Going through crystals that contain arsenic to match a minimum direct gap

Here we have 11 crystals that contain arsenic, and we want the one whose minimum direct gap is 0.9 eV, give or take 0.1 eV. The minimum direct gap of each candidate gets calculated with r2SCAN+D3(BJ) in the unnamed plane-wave code, one after the other.

So we start from what earlier calculations give for the mean nearest-neighbour distance of each candidate:

| candidate | mean nearest-neighbour distance (Å) |
|---|---|
| In5AsP3N (Imm2) | 2.456 |
| BaBiAsO6 (P312) | 1.973 |
| Sn2AsPCl2 (Pm) | 2.421 |
| Cu6Hg3As4S12 (R3) | 2.304 |
| Al5AsP3N (Imm2) | 2.250 |
| Ga5AsP4 (Imm2) | 2.356 |
| Ga5AsP3N (Imm2) | 2.261 |
| Ge2As2O (Cmc2_1) | 2.055 |
| In5AsP4 (Imm2) | 2.553 |
| AlGa2BAs4 (P3m1) | 2.303 |
| MgAs2O6 (C2/m) | 1.718 |

Going by earlier results for crystals that contain arsenic, those whose mean nearest-neighbour distance is larger mostly have a minimum direct gap that is smaller. That steers the next pick.

We start with MgAs2O6, whose minimum direct gap comes out as 3.6 eV. The value is too high. A crystal with a larger mean nearest-neighbour distance is taken next, Sn2AsPCl2 (2.421 Å), and gives 1.8 eV. The result exceeds the target, and the search turns to a larger mean nearest-neighbour distance. The choice is In5AsP4, at 2.553 Å, which yields 0.9 eV. This is the crystal that meets 0.9 eV, and we stop.